Calculations with rSCAN in VASP 6.6.1 are run on one candidate at a time to find which of 11 films that contain oxygen has an electron affinity of 3.2 eV, within 0.1 eV. The geometries come from an earlier relaxation with PBE and were kept as they were for the present calculations.

The following table lists the candidates together with their band gap, which earlier calculations had already provided.

```
candidate         crystal structure    film  band gap (eV)
Y2O3(010)                      Pbcn   8.7 Å            3.1
ZnBeO2(11-20)                  P3m1   5.9 Å            3.0
ZrO2(001)                    P2_1/c   8.0 Å            4.3
MgO(10-10)                 P6_3/mmc  12.2 Å            3.6
SrSnO3(001)                    Pnma  11.6 Å            1.6
Li2NbSbO6(11-20)                R-3  10.4 Å            2.5
HfTiO4(100)                   I-4m2   7.8 Å            3.3
PrClO(100)                   P4/nmm   4.0 Å            1.1
SnSiO4(100)                    P2_1   9.3 Å            3.0
LiBO2(110)                    I-42d   7.4 Å            6.2
SiGeO4(100)                    Cmmm   6.1 Å            3.7
```

Earlier results for films that contain oxygen show that those with a larger band gap mostly have a smaller electron affinity, and this guided the choice of candidates.

The search begins with Li2NbSbO6(11-20), and the calculation gives 5.1 eV.

The result is too high. A crystal with a larger band gap is chosen next, namely ZrO2(001), with 4.3 eV, and the calculation gives 3.2 eV.

This crystal is the one that was looked for, and the search stopped here.